Which biaxial strain in the (001) plane gives La2AlNiO6 (P4/mmm) the wanted density

The question is at which biaxial strain in the (001) plane the density of La2AlNiO6 (P4/mmm) reaches 6.988 g/cm³, within 0.010 g/cm³. I answered it with PBEsol calculations in GPAW 26.7.0. The setup allows runs at -1, -0.5, 0, +0.5 and +1 % and at no other settings.

Starting at +1 % gives 6.947 g/cm³.

The value so far is too low. Since stretching a crystal usually lowers its density, the next run was +0.5 %, which gave 6.995 g/cm³.

This lies within the tolerance of the target, which ends the search.